### Selection of a crystal by mean nearest-neighbour distance from crystals that contain copper

This search looked for a mean nearest-neighbour distance of 2.7332 Å, within 0.0200 Å, among 12 crystals that contain copper. The mean nearest-neighbour distance was computed candidate by candidate with PET-OMAD-S in UPET. For all candidates, the mean atomic mass was known beforehand:

| candidate | structure | mean atomic mass (u) |
|---|---|---|
| Cu2BiSbS4 | Pmn2_1 | 73.3 |
| CuIr3 | P-6m2 | 160.1 |
| ZnCu2PbS4 | Pmn2_1 | 66.0 |
| In3Cu3Sn2 | P4mm | 96.6 |
| In4Cu7Pd | P-3m1 | 84.2 |
| CuPt7 | Fm-3m | 178.6 |
| InCu | CsCl type | 89.2 |
| Sc4Cu3Ag | Im-3m | 59.8 |
| LiCu | P4/mmm | 35.2 |
| CuMo | P4/mmm | 79.7 |
| CuRu | Cmmm | 82.3 |
| CuAuSb2 | P-3m1 | 126.0 |

Among crystals that contain copper, a higher mean atomic mass had mostly gone with a larger mean nearest-neighbour distance in earlier results. The search used this as a guide, within crystals that contain copper only.

The search began with ZnCu2PbS4, which gave 2.3125 Å. The result lay below the target. The next candidate, CuPt7, had a higher mean atomic mass (178.6 u) and gave 2.7428 Å. It matched 2.7332 Å within the tolerance, which identified it as the crystal looked for. The search took two runs.